**Volume per atom of YClO (P4/nmm) against biaxial strain in the (001) plane, aiming for a target value**

Runs with PBEsol in VASP are used to pin down the biaxial strain in the (001) plane at which the volume per atom of YClO (P4/nmm) equals 16.518 Å³, to within 0.020 Å³. Worth bearing in mind that runs are limited to -1.5, 0, +1.5 and +3 %.

A first calculation at -1.5 % comes out at 16.238 Å³.

Because stretching a crystal usually gives it more volume, and the current value is too low, 0 % is the setting to try next. It gives 16.354 Å³.

Drawing a straight line through the last two points puts the target near +2.1 %. We run the nearest available setting, +1.5 %, and get 16.529 Å³.

This meets the target of 16.518 Å³ to within the tolerance, and the search ends.